We searched for the strain along [001] under uniaxial stress that gave Sr3HfTiO7 (I4mm) a mean nearest-neighbour distance of 2.1287 Å, within 0.0010 Å. The calculations used PBEsol in VASP 6.6.1. The available settings were -1.5, -0.75, 0, +0.75 and +1.5 %. No others could be used.

At 0 %, the first run gave 2.1230 Å.

We had a value that was too low. The physics was clear: stretching a crystal usually moves its atoms apart. So +0.75 % came next. Its result was 2.1291 Å. That fell within the tolerance. No further run was needed.